### The in-plane stress of MgZn5O6 (C222) as a function of biaxial strain in the (010) plane

At what biaxial strain in the (010) plane is the in-plane stress of MgZn5O6 (C222) equal to -1.407 GPa, within 0.100 GPa? We settle this with rigid-ion Morse calculations in LAMMPS. Calculations can be done at -1.6, -0.8, +0.8 and +1.6 % and at no other settings.

At +0.8 %, the first result is 0.578 GPa. So far the result is too high. We know that more stretching needs more tensile stress. That points us to -1.6 %, and this run gives -1.384 GPa. That is within the tolerance, so the search ends here after two runs.